This section searches 12 crystals of space group Immm that contain oxygen for a longitudinal speed of sound of 4.5 km/s within 0.2 km/s. Each candidate is calculated in turn with PBEsol in VASP. The following table shows the volume per atom of each candidate, taken from earlier calculations.

| candidate | volume per atom (Å³) |
|---|---|
| Hf2GeSnO8 | 11.6 |
| Sr2MnO3 | 14.3 |
| SiGe3O8 | 9.0 |
| W3GeO8 | 10.7 |
| HfSn3O8 | 12.3 |
| Na2TiO3 | 10.6 |
| Sr2PbO3 | 17.3 |
| HfSiGe2O8 | 9.8 |
| Li2NiO2 | 9.2 |
| Li2PtO2 | 10.4 |
| Mg2NiO3 | 9.1 |
| Si2GeSnO8 | 9.3 |

For crystals of space group Immm that contain oxygen, earlier results link a larger volume per atom to a mostly lower longitudinal speed of sound, and the search relies on this link.

1. We calculate SiGe3O8 first and obtain 8.8 km/s.
2. The value exceeds the target, so we move to Sr2PbO3, whose volume per atom of 17.3 Å³ is larger. It gives 4.4 km/s.

This crystal meets the target of 4.5 km/s, and the search stops.